The question is at which pressure the lattice parameter c of SiO2 (rutile) reaches 2.7401 Å, within 0.0010 Å. I approached it with rigid-ion Morse calculations in LAMMPS. It should be said that the calculations are restricted to 0, 4, 8 and 16 GPa.

At 0 GPa, the calculation gives 2.7432 Å. At this point the result is too high. It is known that pressure usually shortens the lattice parameters, so the search moves to 4 GPa. This gives 2.7384 Å. The search ends without a suitable setting. The target of 2.7401 Å lies between the results for 0 GPa and 4 GPa, which are neighbouring settings, but neither result falls within the tolerance. The closer of the two is 4 GPa, with 2.7384 Å. A linear interpolation between the two results reaches the target at roughly 2.6 GPa.